The question here is which of 12 point defects in crystals that contain nitrogen has a change in volume per atom of 2.78 %, within 0.10 %, where the change in volume per atom is calculated with PET-OMAD-S in UPET one candidate at a time. The table below collects the distance to the site's neighbours for every candidate, taken from earlier calculations.

| candidate | crystal structure | defect | mean distance to neighbours (Å) |
|---|---|---|---|
| TaNbCN | Pmm2 | W-doped, cell of 32 atoms | 2.1920 |
| TaMoCN | P-6m2 | P-doped, cell of 32 atoms | 2.3220 |
| Zr4CN3 | R-3m | 8.33% S | 2.4687 |
| TaWN2 | Pmm2 | C-doped, cell of 24 atoms | 2.2021 |
| Hf5N4 | R-3m | Ti-doped, cell of 36 atoms | 2.2200 |
| Sc2Al2InN5 | R3m | Pb-doped, cell of 40 atoms | 2.3232 |
| Si2CN4 | Aea2 | Sn-doped, cell of 28 atoms | 1.8869 |
| Nb4Al2CN | P-3m1 | Ti-doped, cell of 32 atoms | 2.1073 |
| ScZr2InN4 | R3m | Cd-doped, cell of 32 atoms | 2.3830 |
| Hf6NbN7 | R-3m | 4.76% O | 2.3344 |
| TiNbCN | P4/mmm | Ta-doped, cell of 32 atoms | 2.1590 |
| ScN | rock salt | 3.7% Hf | 2.2033 |

For point defects in crystals that contain nitrogen, earlier results suggest that the distance to the site's neighbours and the change in volume per atom mostly rise together, so those with a larger distance to the site's neighbours tend to have a larger change in volume per atom. This guides the choice. For Sn-doped Si2CN4, the first candidate, the calculation yields −0.68 %. Below target. The next choice is Pb-doped Sc2Al2InN5, with a larger distance to the site's neighbours of 2.3232 Å. Its result is 1.04 %. Below target. A candidate with a larger distance to the site's neighbours is taken: Zr4CN3 with 8.33% S, distance to the site's neighbours = 2.4687 Å, giving 2.82 %. That matches the target of 2.78 % closely enough, and this crystal is the one the search was after.